A search over the share of S replaced by Cl for a target distance to the site's neighbours in MoS2 (sheet)

For MoS2 (sheet), the task is to find the share of S replaced by Cl at which the distance to the site's neighbours comes to 2.5108 Å, give or take 0.0020 Å. The runs were done with PBEsol in VASP. One thing to be aware of is that the setting cannot be varied freely. Runs are possible at 0, 4.17, 7.14 and 12.5 % and at no other values.

I started at 12.5 %, which gives 2.5152 Å. Starting at an extreme setting has a useful consequence here: the value was too high, so every remaining candidate lies on the same side. The next run used 7.14 % and returned 2.5095 Å. This is close enough to the target of 2.5108 Å, and the search ends after two runs.